### Which pressure gives ZrAl2PbO6 (I-42m) the wanted band gap

For ZrAl2PbO6 (I-42m), we vary the pressure and calculate the band gap with PBE+rVV10L in VASP 6.6.1 until it meets 1.73 eV, within 0.02 eV. Before these calculations, we relax all crystal structures with r2SCAN. The search is limited to the settings 0, 5, 10, 15 and 20 GPa.

At 0 GPa, the first calculation yields 1.93 eV. An extreme setting gives the first value, and that value is too high. The search therefore continues on the one remaining side with 10 GPa, which returns 1.72 eV. This lies within the tolerance of the target, so the search ends here.